Which of 10 crystals that contain tantalum has a band gap of 2.948 eV, within 0.100 eV? I calculate the band gap with HSE06 in VASP, one candidate at a time. The geometries were fixed in advance by a relaxation with PBEsol, and these calculations used them as they were.

As a guide, here is the known mean atomic mass of each candidate.

| candidate | structure | mean atomic mass (u) |
|---|---|---|
| TaRuSb | half-Heusler | 135 |
| TaPO4 | Cmmm | 46 |
| TaNbCu6Se8 | P-42m | 80 |
| TaCuO3 | R-3c | 58 |
| KTaO3 | Cmmm | 54 |
| Li2TaNbO6 | P4/m | 38 |
| Ta2Sn2Pb4O13 | Imm2 | 78 |
| TaNbP2 | Cm | 84 |
| TaBiTe4 | Pmn2_1 | 150 |
| TaVO5 | P2_1/m | 45 |

Within crystals that contain tantalum, the earlier data show that a higher mean atomic mass usually means a smaller band gap. This guides which crystal I look at next.

I begin the search with TaCuO3 and obtain a band gap of 2.008 eV. To bring the value up, I go to a crystal with a lower mean atomic mass: Li2TaNbO6 (38 u). It gives 3.360 eV. The linear estimate from the last two results is a mean atomic mass of about 44 u. Among the remaining crystals, TaVO5 with 45 u is nearest, and its result is 2.979 eV. With this crystal I have found the one with 2.948 eV, after three runs in all.